Using GPAW with PBE+D3(BJ), the workflow calculates the change in volume per atom of 8 point defects in crystals that contain selenium one by one until it finds a value of -0.747 %, within 0.090 %. Earlier calculations already provide the distance to the site's neighbours for every candidate, and these values are collected in the following table.

```
candidate  crystal structure                      defect  mean distance to neighbours (Å)
Ga4TeSe3                P3m1                    16.7% As                             2.44
W3Se2S4                 P3m1  Br-doped, cell of 36 atoms                             2.64
WMoSe2S2               P-6m2  Br-doped, cell of 24 atoms                             2.65
NbWTe2Se2               P3m1  Br-doped, cell of 36 atoms                             2.62
TaTeSe                   R3m                      25% Bi                             2.92
ZrHfSe2S2                 Pm  Br-doped, cell of 24 atoms                             2.80
BiSbTe2Se                R3m  Br-doped, cell of 30 atoms                             3.07
Sn4Se3S5                  Cm   I-doped, cell of 24 atoms                             3.03
```

The choice is guided by earlier results for point defects in crystals that contain selenium, where the change in volume per atom is mostly larger when the distance to the site's neighbours is larger.

1. The first calculation, for TaTeSe with 25% Bi, yields 1.426 %.
2. This is too high, so the next candidate should have a smaller distance to the site's neighbours. The choice is Br-doped NbWTe2Se2, whose distance to the site's neighbours is 2.62 Å, and it gives -0.911 %.
3. Following a straight line through the previous two results, the target should lie at a distance to the site's neighbours near 2.64 Å. Of the crystals not yet calculated, Br-doped W3Se2S4 (2.64 Å) is closest, giving 0.681 %.

No crystal found in the search reaches -0.747 %, and the workflow therefore closes after three runs. Following the rule used to choose candidates, and in light of the values already computed, the distance to the site's neighbours of the wanted crystal is expected to lie between 2.62 Å and 2.64 Å. None of the untried candidates does, so the search ends with Br-doped NbWTe2Se2's -0.911 % as the closest result.